Among 8 crystals that contain hydrogen, we look for one with a maximum atomic spin moment of 3.80 μB, to within 0.07 μB. Candidates are calculated one after another with r2SCAN in VASP 6.6.1.

From earlier calculations, the candidates have the following volumes per atom:

| candidate | structure | volume per atom (Å³) |
|---|---|---|
| KMnH3 | cubic perovskite | 12.25 |
| MnH4Cl2O2 | C2/m | 12.85 |
| KCrH3 | cubic perovskite | 11.74 |
| MnHO2 | Cmcm | 8.72 |
| CrHO2 | Pnma | 8.14 |
| CrHO2 | I4/m | 9.91 |
| ErH2 | fluorite | 11.44 |
| MnH4BrClO2 | Cm | 13.78 |

Guide for the search: in earlier results for crystals that contain hydrogen, a larger volume per atom mostly came with a larger maximum atomic spin moment. We start with MnH4BrClO2 and obtain 4.55 μB. Too high, so we move to a smaller volume per atom. For KCrH3, with 11.74 Å³, the result is 3.82 μB. Its value matches the target of 3.80 μB within the tolerance, so this is the crystal we were looking for.